The aim is to find the biaxial strain in the (001) plane at which ScGaN2 (C2/m) has a minimum direct gap of 1.31 eV, to within 0.01 eV. I use PBE in Quantum ESPRESSO. The settings I can compute are limited to 0, +1, +2 and +3 %.

At 0 %, the result is 1.47 eV. My first run used the setting at one end of the range, and its result came out too high. That leaves only settings on one side, so I ran +2 % next, which gives 1.31 eV. It matches the target of 1.31 eV within the tolerance. Search complete.